Target: an ionisation energy of 4.6 eV, within 0.2 eV, among 12 films with (100) faces that contain oxygen. Each candidate is calculated in turn using LDA in SIESTA. Structures come from an earlier relaxation with r2SCAN.

Earlier calculations give the following band gap for each candidate.

```
candidate       crystal structure    film  band gap (eV)
KNa2AsO4(100)               I-42m   8.6 Å            3.1
Ga2O3(100)                   C2/m   6.0 Å            2.1
HfNbO4(100)               P-42_1m   9.6 Å            0.4
CaLi2SiO4(100)              I-42m   5.0 Å            3.4
TaAlO4(100)                  C2/m   5.8 Å            4.1
NaSbO3(100)                  Pnma  11.0 Å            0.8
Sr2HfSnO6(100)               I4/m   8.5 Å            2.4
ZrO2(100)                    C2/m  12.6 Å            4.1
SiO2(100)                  rutile  10.5 Å            4.7
Ba2Sr2P2O(100)             I4/mmm   4.8 Å            1.5
Na3BiO4(100)                I-42m   7.9 Å            0.7
Ca4Bi2O(100)               I4/mmm   4.7 Å            1.1
```

Among films with (100) faces that contain oxygen, a larger band gap has mostly gone with a higher ionisation energy in earlier results. The choice follows this.

1. Starting with KNa2AsO4(100), the calculated ionisation energy is 6.2 eV.
2. The last result is too high, so a crystal with a smaller band gap comes next: Ga2O3(100), at 2.1 eV. It gives 7.3 eV.
3. Ga2O3(100) runs against the expected trend and moves away from the target. Other factors besides the band gap play a part. The search continues. As the value is above the target, HfNbO4(100) is chosen next for its smaller band gap of 0.4 eV. It yields 4.6 eV.

The search ends with this crystal, which meets the target after three runs.